**Search for a specified shear modulus in crystals that contain germanium**

Which of 10 crystals that contain germanium has a shear modulus of 26.6 GPa, within 3.0 GPa? We answer this by calculating the shear modulus of one candidate after another with PET-OMAD-S in UPET. The following table lists the mean nearest-neighbour distance of the candidates, taken from earlier calculations.

| candidate | structure | mean nearest-neighbour distance (Å) |
|---|---|---|
| GePb2C | R3m | 2.412 |
| Ru4Si3Ge | R3 | 2.392 |
| Si3GeSnC3 | Cm | 1.996 |
| CsGeBr3 | R3m | 2.850 |
| SiGe6Sn5 | P31m | 2.539 |
| HfNiGe | half-Heusler | 2.508 |
| Mg3SiGe2N6 | P31m | 1.822 |
| SiGe5N8 | I-4 | 1.807 |
| Si7Ge3 | R3m | 2.368 |
| GePbTeSe | R3m | 2.918 |

The choice of candidates follows a trend from earlier results for crystals that contain germanium: a larger mean nearest-neighbour distance mostly comes with a lower shear modulus. As the first candidate, Ru4Si3Ge has a shear modulus of 86.1 GPa. The value is too high. We therefore turn to GePbTeSe, whose mean nearest-neighbour distance is larger at 2.918 Å, and obtain 22.7 GPa. From the last two results, a linear estimate suggests a mean nearest-neighbour distance of about 2.886 Å. Among the remaining crystals, CsGeBr3 (2.850 Å) is closest, and its value is 9.3 GPa. The value for CsGeBr3 lies further from the target than expected from the mean nearest-neighbour distance. This shows that the mean nearest-neighbour distance is not all that counts. The search proceeds. Since the result falls short of the target, the next candidate has a smaller mean nearest-neighbour distance. This is HfNiGe (2.508 Å), which gives 73.0 GPa. Being above the target, the result calls for a larger mean nearest-neighbour distance. The next candidate, SiGe6Sn5 at 2.539 Å, gives 26.2 GPa. This crystal is therefore the one sought, found after five runs.